This section searches 8 crystals that contain selenium for one with a Fermi velocity of 2.80 ×10⁵ m/s, to within 0.05 ×10⁵ m/s. Candidates are calculated one at a time with TPSS in VASP 6.6.1. The crystal structures were not relaxed with the method used for the properties but, in a preceding step, with PBEsol. Each candidate's mean atomic mass is known from the outset and is listed below.

| candidate | structure | mean atomic mass (u) |
|---|---|---|
| VCuSeS | Pmm2 | 56.38 |
| Mn2SeS | P3m1 | 55.23 |
| VCuTeSe | Pmm2 | 80.26 |
| CuSbSe2 | P3m1 | 85.81 |
| GaAuTeSe | R3m | 118.32 |
| CsGaSeO | Pmm2 | 74.40 |
| VCuSeO | Pmm2 | 52.36 |
| VSe | NiAs type | 64.96 |

The choice was guided by a trend seen in earlier results for crystals that contain selenium, namely that a higher mean atomic mass mostly comes with a higher Fermi velocity. The first candidate is CsGaSeO, and its Fermi velocity comes out as 3.33 ×10⁵ m/s. As this is above the target, the next candidate is VCuSeS, whose mean atomic mass of 56.38 u is lower. Its calculation yields 2.82 ×10⁵ m/s. This value meets the target within the tolerance, so this crystal is the one being looked for.